The search seeks, among 14 crystals of three elements, one with a bulk modulus of 35.44 GPa to within 7.00 GPa, calculating each candidate in turn with WC in SIESTA. The table lists the mean nearest-neighbour distance of each candidate as obtained in earlier calculations.

```
candidate,structure,mean nearest-neighbour distance (Å)
CuAsS2,P3m1,2.3198
CaLiSb,P4/nmm,2.9458
Sn3TeSe2,Immm,3.0191
CuAgI2,P-4m2,2.6371
NbWSi,P-62m,2.5603
In2SbP,P-4m2,2.6587
NaSbSe2,R-3m,2.9296
HfWO5,Pmma,1.9163
KNa2Cl3,Immm,2.8399
MgZnO2,P-4m2,1.9811
Sr3PbO4,Pm-3m,2.5733
Na3BrCl2,Immm,2.8283
TlCuS2,P-4m2,2.3725
In4Sb3P,P-4m2,2.7436
```

In earlier results for crystals of three elements, those with a larger mean nearest-neighbour distance mostly showed a lower bulk modulus. Candidates are chosen with this in mind.

CuAgI2 is taken first and gives 44.19 GPa. The value is too high. In2SbP is calculated next, because its mean nearest-neighbour distance of 2.6587 Å is larger. The result is 52.05 GPa. In2SbP moves the result away from the target, so more than mean nearest-neighbour distance matters. To lower the result, In4Sb3P, with a larger mean nearest-neighbour distance of 2.7436 Å, is calculated next: 47.21 GPa. From the last two results, a linear estimate gives a mean nearest-neighbour distance of about 2.9501 Å. The closest candidate left is CaLiSb (2.9458 Å), which gives 39.04 GPa. This crystal meets the criterion, and the search concludes after four runs.